Identifying a crystal with a prescribed interlayer binding energy among sheets that contain selenium

To find a crystal among 8 sheets that contain selenium whose interlayer binding energy equals 0.2698 J/m² within 0.0050 J/m², we calculated the interlayer binding energy candidate by candidate using LDA in SIESTA 5.4.2. The following table gives, for each candidate, the layer spacing known from earlier calculations.

\begin{tabular}{lrr}
\hline
candidate & form & layer spacing (Å) \\
\hline
MoSeS & parallel, S over Se & 6.835 \\
Bi2TeSe2 & turned 180°, Se over Bi & 9.738 \\
Cr2TeSe2 & parallel, Te over a deeper Se & 8.852 \\
MoSe2 & turned 180°, Se over a hollow & 6.484 \\
ScBiTeSe2 & turned 180°, Te over Bi & 9.715 \\
PtSe2 & parallel, Se over Se & 6.214 \\
ZnSnSe2 & parallel, Se over Zn & 7.665 \\
Ga2TeSe & parallel, Te over Se & 8.812 \\
\hline
\end{tabular}

The choice of candidates was guided by earlier results for sheets that contain selenium, in which a larger layer spacing mostly goes together with a higher interlayer binding energy.

For the first candidate, Bi2TeSe2, we obtain an interlayer binding energy of 0.2911 J/m².

This is above the target, so we turned to a crystal with a smaller layer spacing, namely Cr2TeSe2 (8.852 Å), which gives 0.3870 J/m².

Against the rule of thumb, Cr2TeSe2 yields a value further from the target, so the layer spacing alone cannot account for the trend. We continued with the candidates still left. As the value lies above the target, the search continued with MoSeS, which has a smaller layer spacing of 6.835 Å and gives 0.1598 J/m².

A straight line through the last two results puts the target at a layer spacing of about 7.812 Å. Of those left, ZnSnSe2 comes nearest (7.665 Å), and it gives 0.2720 J/m².

The crystal thus meets the target of 0.2698 J/m² within the tolerance and is the one the search was aimed at.